**Finding the biaxial strain in the (001) plane that gives AlB2PN2 (Cm) the wanted density**

Using VASP with PBE+D3(BJ), I searched for the biaxial strain in the (001) plane at which the density of AlB2PN2 (Cm) comes to 2.680 g/cm³, within 0.004 g/cm³. The runs are limited to the following settings: -1, -0.5, 0, +0.5 and +1 %.

Starting at +0.5 % gives 2.640 g/cm³. Stretching a crystal usually lowers its density. Given that the value is too low, 0 % is the sensible next setting, and it gives 2.660 g/cm³. Drawing a straight line through the last two results puts the target near −0.50 %. I ran the nearest setting, −0.5 %, and got 2.682 g/cm³. That meets the target of 2.680 g/cm³ within the tolerance. The search is finished.

Here are all the runs described above, in the order they were made.

| strain (%) | density (g/cm³) |
|---|---|
| 0.5 | 2.640 |
| 0 | 2.660 |
| −0.5 | 2.682 |